Target: a volume per atom of 19.031 Å³ for ZnS (P6_3mc), within 0.040 Å³. The setting varied is biaxial strain in the (10-10) plane, and each run uses HISS in the unnamed plane-wave code. The available settings are limited to -3.6, -2.4, -1.2 and 0 %.

At 0 %, the first result is 19.580 Å³. Current value: too high. As stretching a crystal usually gives it more volume, the search turns to −1.2 %, which returns 19.301 Å³.

Drawing a straight line through the last two results gives about −2.4 %, so the next run is at −2.4 %, the nearest setting. It gives 19.027 Å³. The result is close enough to the target, and no further runs are needed.